Which of 12 crystals of space group R-3 that contain fluorine has a density of 2.942 g/cm³, within 0.090 g/cm³? To answer this, the density is calculated for one candidate at a time with PET-OMAD-S in UPET 0.3.1. Listed below is the mean atomic mass of each candidate, known before the search.

| candidate | mean atomic mass (u) |
|---|---|
| BaSnF6 | 46.25 |
| AlGaF6 | 26.34 |
| ScInF6 | 34.22 |
| ZnPdF6 | 35.72 |
| LiAsF6 | 24.48 |
| CdSnF6 | 43.14 |
| LiPF6 | 18.99 |
| LiTaF6 | 37.73 |
| MgPdF6 | 30.59 |
| LiAuF6 | 39.74 |
| CdPdF6 | 41.60 |
| AlInF6 | 31.97 |

Previous results show a trend within crystals of space group R-3 that contain fluorine: a higher mean atomic mass mostly goes with a higher density. The search uses this to choose.

First in line is CdPdF6. Its calculated density is 5.042 g/cm³.

This is too high, so a crystal with a lower mean atomic mass comes next: LiPF6, whose mean atomic mass is 18.99 u. It gives 2.779 g/cm³.

The value is below the target. Moving to a higher mean atomic mass, the search turns to LiAsF6 (24.48 u), which gives 3.314 g/cm³.

The search ended without a match. Based on the results gathered and the rule that guided the search, the wanted crystal was expected to have a mean atomic mass between 18.99 u and 24.48 u, yet none of the untried candidates fell within that range. The closest result was that of LiPF6, at 2.779 g/cm³.